### A screen of crystals that contain potassium by shear modulus

The target is a shear modulus of 101.35 GPa, within 3.00 GPa. There are 12 crystals that contain potassium to choose from. Candidates are calculated one by one, using MACE-MPA-0 in MACE 0.3.16. The formation energy of every candidate is known from earlier calculations. Here they are.

```
candidate,formation energy (eV/atom)
K3NbAg6P2S12 (I222),-0.56
K2Y2SO3 (Pm),-2.56
KMn2As2 (I4/mmm),-0.35
KLaSn2O6 (Pmm2),-2.27
KNi2Hg9 (P6/mmm),0.03
KSrNbPO6 (F-43m),-2.34
Rb3K3Ag2O2 (Pmmm),-0.60
KLaRu2O6 (Amm2),-1.80
KNa7B4O10 (P1),-2.20
KNaSb2O6 (R3),-1.78
Rb2KAuO (P4/mmm),-0.76
KNaTaNbO6 (Pmmm),-2.69
```

For crystals that contain potassium, earlier results link two properties. When the formation energy is higher, the shear modulus is mostly lower. The search follows this trend.

Rb3K3Ag2O2 is calculated first. The result is 10.28 GPa. The result is below the target. A crystal with a lower formation energy is needed. KNaTaNbO6 has a formation energy of -2.69 eV/atom, and it gives 101.40 GPa. The search ends here. This crystal is the one sought.